# Search for the biaxial strain in the (100) plane that gives ZrHf3Se8 (C2/m) a target band gap

At which biaxial strain in the (100) plane does the band gap of ZrHf3Se8 (C2/m) come to 0.519 eV, within 0.010 eV? Calculations with revPBE, run in GPAW, are used to answer this. The crystal structures had been relaxed with a different method, r2SCAN+D3(BJ), before these calculations. Calculations are possible at -2, -1, 0, +1 and +2 % and at no other setting.

A first run at 0 % gives 0.455 eV. This lies below the target. For a second point, the run at +1 % gives 0.492 eV.

The last two runs, joined by a straight line, point to about +1.7 %. At +2 %, the nearest available, 0.517 eV is obtained. This result lies within the tolerance, so no further runs are needed. Total: three runs.